This search targets a band gap of 4.91 eV (within 0.03 eV) for GaAl3N4 (P3m1) by varying the biaxial strain in the (0001) plane. All runs use PBE0@PBE in GPAW. The geometries come from an earlier relaxation with PBEsol, not from the method used for the properties. Calculations were feasible at -1.5, 0, +1.5 and +3 % and at no other setting.

I begin at 0 %, where I find 5.38 eV. This is too high, and a single run does not show which direction to take, so I run a second calculation at +1.5 %. It gives 5.21 eV. A straight line through the last two runs reaches the target at about +4.1 %. The nearest available setting is +3 %, which gives 4.90 eV. This is close enough to 4.91 eV to meet the tolerance, and I stopped there.